The aim here is to find the pressure at which ZnGeN2 (R3m) has a minimum optical phonon frequency of 114.8 cm⁻¹, give or take 0.4 cm⁻¹, using calculations with PBEsol in GPAW. Any answer has to come from a short list, since runs are available at 0, 3, 6 and 12 GPa and nowhere in between.

The first run, at 0 GPa, gives 119.0 cm⁻¹. The search began at an extreme setting, and the result came out too high. That leaves settings on one side only. Trying 3 GPa next gives 117.0 cm⁻¹. A straight line through the last two runs reaches the target at about 6.3 GPa. The nearest available setting is 6 GPa, which gives 114.5 cm⁻¹. That meets the target: at 6 GPa, the result is 114.5 cm⁻¹, close enough to 114.8 cm⁻¹, after three runs.